## Search for a specified transverse speed of sound among crystals of space group R-3m that contain chlorine

Which of 10 crystals of space group R-3m that contain chlorine has a transverse speed of sound of 1.66 km/s, to within 0.05 km/s? To answer this, the transverse speed of sound is calculated for individual candidates in turn, using PET-OMAD-S in UPET.

Each candidate is listed below together with its known mean atomic mass.

| candidate | mean atomic mass (u) |
|---|---|
| Sr2NCl | 56.2 |
| Ba2AsCl | 96.3 |
| Sn2NCl | 71.7 |
| Na4TlBrCl4 | 51.8 |
| Ba2SbCl | 108.0 |
| Ca2PCl | 36.6 |
| Ca2AsCl | 47.6 |
| K2HCl | 28.7 |
| Ba2CuClO2 | 67.6 |
| Ca2NCl | 32.4 |

The selection relies on a trend seen in earlier results for crystals of space group R-3m that contain chlorine: those with a higher mean atomic mass mostly have a lower transverse speed of sound. The initial candidate is Na4TlBrCl4, which gives 1.91 km/s. Since the result exceeds the target, the next candidate should have a higher mean atomic mass. This is Sr2NCl (56.2 u), which gives 2.71 km/s. The result for Sr2NCl moved away from the target, contrary to the rule of thumb. This indicates that the mean atomic mass is not the sole factor. The search continues. With the result too high, a candidate with a higher mean atomic mass is selected, namely Ba2SbCl at 108.0 u. It yields 1.66 km/s. The search is therefore complete, with this crystal as the result after three runs.